Target: ionisation energy equal to 5.3 eV within 0.1 eV, among 10 films with (100) faces. Method r2SCAN, code VASP, one candidate per run. Before these calculations, all crystal structures were relaxed with PBE.

The table lists the band gap for each candidate, from previous calculations.

```
candidate,crystal structure,film,band gap (eV)
AuPS4(100),I-4,6.6 Å,1.3
Sr3Cd3Ge3Te8Se4(100),–,"13 Å, Se at the surface",1.0
Pd2TeSe3(100),P2_1,6.1 Å,0.9
BaZnPF(100),P4/nmm,4.2 Å,1.5
Si3GeO8(100),Cmmm,9.1 Å,3.5
Cd3Se2S(100),Imm2,4.3 Å,2.3
SnPbSe2(100),P4/nmm,6.5 Å,0.6
BiSbSe3(100),Pnma,17.4 Å,1.2
SnCO4(100),I-4,9.7 Å,2.5
In5AsP4(100),I-4m2,6.4 Å,0.9
```

In films with (100) faces, the band gap and ionisation energy have mostly moved together in earlier results: a larger band gap, a higher ionisation energy. That is used to pick the next candidate. The first run, for BiSbSe3(100), gives 5.5 eV. Above target, so the next candidate has a smaller band gap: Sr3Cd3Ge3Te8Se4(100) at 1.0 eV. It gives 5.6 eV. Sr3Cd3Ge3Te8Se4(100) breaks the expected trend, which shows that band gap does not account for everything. Since the value is too high, a smaller band gap is needed. In5AsP4(100), with 0.9 eV, gives 5.3 eV. This crystal meets the target within the tolerance. Total: three runs.